Matching a set elastic constant C11: survey of crystals that contain selenium

We require a crystal, from 9 crystals that contain selenium, whose elastic constant C11 is 112.5 GPa (tolerance 2.0 GPa). Each candidate is calculated in turn with SevenNet at the SevenNet-0 level.

Earlier calculations give the following values of formation energy for the candidates.

\begin{tabular}{lr}
\hline
candidate & formation energy (eV/atom) \\
\hline
Zn6SeSO4 (P-3m1) & -0.9366 \\
Mg6TeSeS4 (P3m1) & -1.2733 \\
MgZnSe2 (P3m1) & -0.9728 \\
Zn2HgTe2Se (P3m1) & -0.4040 \\
Zn5PbSe6 (P3m1) & -0.6592 \\
Hg3Se2S (I-4m2) & -0.1794 \\
Cd8Te4Se3S (P3m1) & -0.5405 \\
Ca3SeO2 (P-3m1) & -2.4773 \\
Zn2InAgSe4 (I-42m) & -0.5610 \\
\hline
\end{tabular}

Among crystals that contain selenium, a higher formation energy has generally gone with a lower elastic constant C11 in earlier results, and the search is steered accordingly. Starting with MgZnSe2, the elastic constant C11 comes out at 75.3 GPa. Next comes Mg6TeSeS4, chosen for its lower formation energy of -1.2733 eV/atom because the last result was too low, and it yields 69.2 GPa. Mg6TeSeS4 went the wrong way, against the expected trend. Evidently the formation energy does not decide the matter alone. Next comes Ca3SeO2, chosen for its lower formation energy of -2.4773 eV/atom because the last result was too low, and it yields 113.4 GPa. That identifies the crystal sought. The search is complete after three runs.